Mean nearest-neighbour distance of CrMo7N8 (P3m1) as a function of biaxial strain in the (0001) plane

At which biaxial strain in the (0001) plane does the mean nearest-neighbour distance of CrMo7N8 (P3m1) reach 2.1397 Å, within 0.0009 Å? This is determined by calculations with SevenNet-l3i5 in SevenNet. No settings other than 0, +1.2, +2.4 and +3.6 % were considered in the calculations.

A first run is made at 0 %. It gives 2.1286 Å. The next run used +1.2 %, which gave 2.1331 Å. This setting was chosen on the side indicated by physics, since stretching a crystal usually moves its atoms apart and the preceding value was too low. A linear estimate through the last two results gives about +3.0 %. The closest available setting, +2.4 %, is used next and yields 2.1392 Å. The target 2.1397 Å is thereby reached within the tolerance, and no further runs were made.